Search over strain along [001] under uniaxial stress for a chosen volume per atom of SiGe3O8 (P2/m)

Question: at which strain along [001] under uniaxial stress does the volume per atom of SiGe3O8 (P2/m) reach 9.17 Å³, within 0.01 Å³? I answer it with rigid-ion Morse calculations in LAMMPS 22 Jul 2025. I can only run the calculations at -1.6, -0.8, 0, +0.8 and +1.6 %.

Run 1, at 0 %, gives 9.13 Å³. The value so far is too low. Since stretching a crystal usually gives it more volume, I moved to +1.6 %, which gives 9.21 Å³. The linear estimate from the last two runs is about +0.80 %. Nearest setting available: +0.8 %. Result: 9.17 Å³. That is inside the tolerance, and I need no further runs.